Goal: a volume per atom of 9.104 Å³ for TiC (rock salt), within 0.030 Å³, by choice of share of C replaced by N. The runs are done with LDA in Quantum ESPRESSO. The calculations can be set up for the following settings and no others: 0, 25, 50, 75 and 100 %.

The first run, at 25 %, gives 9.514 Å³. Too high, but a single point does not tell the direction. The second run, at 50 %, gives 9.367 Å³.

From the last two runs, a linear estimate gives roughly 95 %. The nearest setting is 100 %, with a result of 9.093 Å³. The result lies within the tolerance, and the target of 9.104 Å³ is met after three runs.

The following table summarizes every run in the order in which it was performed.

| share replaced (%) | volume per atom (Å³) |
|---|---|
| 25 | 9.514 |
| 50 | 9.367 |
| 100 | 9.093 |